### Finding the biaxial strain in the (100) plane at which BaSr2Ti3O9 (P4/mmm) reaches a target mean nearest-neighbour distance

For BaSr2Ti3O9 (P4/mmm), the biaxial strain in the (100) plane is varied until the mean nearest-neighbour distance comes to 2.1217 Å, within 0.0009 Å. The calculations use LDA+U in SIESTA. The choice of setting is restricted to 0, +1, +2 and +3 %.

Starting at 0 % gives 2.1079 Å. Value too low. The correction follows from the fact that stretching a crystal usually moves its atoms apart, so +1 % is run next and gives 2.1167 Å. From the last two runs, a linear estimate gives roughly +1.6 %. The closest setting that can be used is +2 %. It yields 2.1212 Å. This is within the tolerance, and the search ends after three runs.